**Screening crystals of three elements by c-axis phonon-limited hole mobility at 300 K**

Which of 12 crystals of three elements has a c-axis phonon-limited hole mobility at 300 K of 583.26 cm²/(V s), within 20.00 cm²/(V s)? The c-axis phonon-limited hole mobility at 300 K is calculated for one candidate at a time with r2SCAN in VASP. The mobility also draws on other calculations: HSE06 bands from VASP, and GGA electron–phonon couplings from Quantum ESPRESSO.

The table below lists the band gap for each candidate. These values come from earlier calculations.

| candidate | structure | band gap (eV) |
|---|---|---|
| LiInSe2 | R-3m | 1.3 |
| Al2BP3 | I-4m2 | 1.2 |
| MgCdSe2 | P-4m2 | 2.0 |
| Ga3AsP2 | I-4m2 | 1.7 |
| Al3SbAs2 | I-4m2 | 1.5 |
| In2BP3 | I-4m2 | 0.6 |
| Ga2BP3 | I-4m2 | 0.9 |
| InAlN2 | I-42d | 1.8 |
| SrMgTe2 | R-3m | 2.2 |
| BaMg2P2 | I4/mmm | 1.1 |
| Zr2N2O | I4/mmm | 2.0 |
| Al2GaSb3 | I-4m2 | 1.0 |

Among crystals of three elements, a larger band gap mostly goes with a lower c-axis phonon-limited hole mobility at 300 K, as earlier results show. We use this to choose among the candidates.

We start with InAlN2, which gives 52.90 cm²/(V s). This is too low, so the next candidate should have a smaller band gap. We take Ga2BP3, whose band gap is 0.9 eV. It gives 639.07 cm²/(V s). Linear estimate from the last two results: band gap about 1.0 eV. The nearest remaining candidate, Al2GaSb3 at 1.0 eV, gives 595.97 cm²/(V s). The result lies within the tolerance around the target, which makes this crystal the answer to the search.